## Selection of a crystal by phonon-limited resistivity at 300 K from crystals of the CsCl type

The question is which of 13 crystals of the CsCl type has a phonon-limited resistivity at 300 K of 18.09 μΩ cm, within 0.60 μΩ cm. The phonon-limited resistivity at 300 K is calculated with PBEsol in the unnamed plane-wave code, one candidate at a time.

Values of the Fermi velocity from earlier calculations are available for all candidates and are given in the table.

| candidate | mean Fermi velocity (×10⁵ m/s) |
|---|---|
| MgRh | 6.00 |
| VMo | 6.92 |
| NbW | 8.42 |
| LuAg | 6.23 |
| CaLi | 5.38 |
| VRe | 5.36 |
| TaW | 7.21 |
| TaV | 4.30 |
| VW | 5.96 |
| ScRu | 5.32 |
| LiLu | 3.19 |
| NaSr | 6.04 |
| ZrOs | 9.41 |

The choice was guided by earlier results for crystals of the CsCl type, in which a higher Fermi velocity usually accompanied a lower phonon-limited resistivity at 300 K. Starting with VMo, the calculation gives a phonon-limited resistivity at 300 K of 5.14 μΩ cm. The value being too low, the search turns to TaV, which has a lower Fermi velocity (4.30 ×10⁵ m/s). Its calculated value is 18.30 μΩ cm. This crystal is therefore the one that was sought, and the search ended there.